**Matching a wanted static permittivity within crystals of space group C2/c**

We search 10 crystals of space group C2/c for a static permittivity of 10.5, allowing 0.9. The static permittivity of each candidate is computed separately with PBEsol in the unnamed code. Earlier calculations already provide the band gap for every candidate, listed here.

```
candidate  band gap (eV)
NaLiNb2O6            3.8
YNbO4                3.6
LaNbO4               3.6
KSbS2                1.4
BiO2                 1.2
CaMgSi2O6            5.1
LiNbO3               3.6
Ca2VN3               1.7
Ta2O5                3.2
ThTi2O6              3.2
```

Among crystals of space group C2/c, a larger band gap has mostly gone with a lower static permittivity in earlier results, and the search uses this as a guide. The first candidate is LiNbO3, and its static permittivity comes out as 20.4. To bring the value down, the next candidate has a larger band gap. This is CaMgSi2O6 at 5.1 eV, giving 8.6. The value is short of the target, so we pick NaLiNb2O6, whose band gap is smaller at 3.8 eV. The calculation gives 14.2. Status: no match found. The rule guiding the search, together with the results so far, puts the required band gap between 3.8 eV and 5.1 eV. None of the candidates not yet computed lies there. Closest result: CaMgSi2O6, with 8.6.